We sought the biaxial strain in the (0001) plane at which the volume per atom of ZnGeAsP (R3m) reaches 21.513 Å³, within 0.040 Å³, using PET-OMAD-S calculations in UPET. Within this study, runs can be made at -1, 0, +1 and +2 % and at no other setting.

The first run, at 0 %, gives 21.249 Å³. At this stage the result was too low. It is known that stretching a crystal usually gives it more volume, so +1 % was chosen next, giving 21.527 Å³. Since this result is within the tolerance, no further runs were needed. In total, the search took two runs.